Problem: which of 12 crystals that contain copper has a longitudinal speed of sound of 3.556 km/s, within 0.060 km/s? The longitudinal speed of sound is calculated with PET-OMAD-S+D3(BJ) in UPET, one candidate at a time.

Previous calculations provide the mean nearest-neighbour distance of all candidates. They are collected in the following table.

```
candidate        structure  mean nearest-neighbour distance (Å)
In2Cu2SeS3              C2                               2.3192
InCd2CuSe4           I-42m                               2.4563
AlCuSi2N4              I-4                               1.7961
Cu2BrCl              P-4m2                               2.2946
Cu4BrCl3             P-43m                               2.2786
InCuTe2              I-42d                               2.5913
InCuW2O8                P2                               1.8944
CuBr           zinc blende                               2.3902
Zn2Cu4SiGeSe8         Amm2                               2.3388
ZnCu2SnSe2S2            P1                               2.2990
Cu4Br3Cl             P-43m                               2.3101
CuCl           zinc blende                               2.2639
```

Earlier results for crystals that contain copper show that those with a larger mean nearest-neighbour distance mostly have a lower longitudinal speed of sound. This guides the choice of the next candidate. For AlCuSi2N4, the first candidate, the calculated longitudinal speed of sound is 9.407 km/s. The last result is too high, so the next candidate has a larger mean nearest-neighbour distance: InCuTe2, with 2.5913 Å. It gives 3.530 km/s. This crystal meets the target 3.556 km/s within the tolerance, so it is the one sought. The search ends after two runs.